## Determination of the pressure at which BaTiCuO4 (I4mm) attains a specified volume per atom

The aim is to find the pressure at which BaTiCuO4 (I4mm) has a volume per atom of 12.82 Å³, to within 0.04 Å³. Calculations were performed with MACE-MPA-0 using MACE. The search is restricted to the computed settings, namely 0, 2, 4, 6 and 8 GPa.

Starting at 6 GPa, the value obtained is 12.59 Å³. As pressure lowers the volume per atom, and the value obtained so far was too low, the search continued with 2 GPa. The result was 12.93 Å³. A linear estimate from the last two results places the target near 3.3 GPa. The closest setting, 4 GPa, gives 12.75 Å³. The search ends without a match. Settings 2 GPa and 4 GPa are neighbours, and their results bracket 12.82 Å³, yet both fall outside the tolerance. Linear interpolation places the target at roughly 3.2 GPa. The nearest result is that of 4 GPa, namely 12.75 Å³.

All of the runs described in this section appear in the table below, ordered as they were performed.

```
pressure (GPa)	volume per atom (Å³)
6	12.59
2	12.93
4	12.75
```